Take Mg2PBr (R3m). We change its thickness of a film with (11-20) faces until the electron affinity is 3.302 eV, within 0.030 eV. The calculations are HSE06@PBE, done in GPAW. The geometries were fixed in advance. They had been relaxed with PBE. Nothing between the listed points is computed. The available settings are 4.2, 8.5, 12.7 and 16.9 Å.

The first run is at 8.5 Å. It gives 3.795 eV. The result is too high. We need a second point to see the trend. At 4.2 Å we get 3.285 eV. That result falls inside the tolerance. The search ends here, with two runs in total.